Screening crystals of space group P3_121 for a target band gap

The goal was to identify which of 8 crystals of space group P3_121 has a band gap of 1.5 eV to within 0.2 eV. For this purpose, the band gap was calculated with LAK in VASP 6.6.1, one candidate after another. All calculations were performed on structures that had previously been relaxed with PBE. Each candidate's mean atomic mass was known beforehand and is given in the table below.

| candidate | mean atomic mass (u) |
|---|---|
| GeO2 | 35 |
| Se | 79 |
| AlPO4 | 20 |
| AlSbO4 | 35 |
| TiO2 | 27 |
| SiO2 | 20 |
| GaPO4 | 27 |
| Te | 128 |

Among crystals of space group P3_121, earlier results indicate that a higher mean atomic mass is mostly accompanied by a smaller band gap. This relation was used to select the next candidate. For the first candidate, AlPO4, we obtain a band gap of 6.0 eV. This is above the target, so we turned to a crystal with a higher mean atomic mass, namely Se (79 u), which gives 1.4 eV. This candidate is accordingly the crystal in question, which brought the search to an end.